# Adjustment of share of Ti replaced by Hf to reach the required volume per atom of Ti2SiGe (Pmmm)

Target: a volume per atom of 18.049 Å³ for Ti2SiGe (Pmmm), tolerance 0.100 Å³. Variable: share of Ti replaced by Hf. Calculations: PBE in VASP 6.6.1. Only the settings 0, 25, 50, 75 and 100 % can be run.

Run 1 at 25 %: 16.235 Å³. Too low. To establish the direction, the next run is at 50 %, which gives 16.923 Å³. By a linear estimate, the target lies at about 91 %. Running at the nearest available setting, 100 %, gives 18.365 Å³. The target lies between the results at 50 % and 100 %, so the next run is at 75 %, between the two. It gives 17.716 Å³. The results for the adjacent settings 75 % and 100 % enclose 18.049 Å³, yet each lies outside the tolerance. The closest result belongs to 100 % and amounts to 18.365 Å³. Joining the two results by a straight line gives an estimate of about 88 % for the target.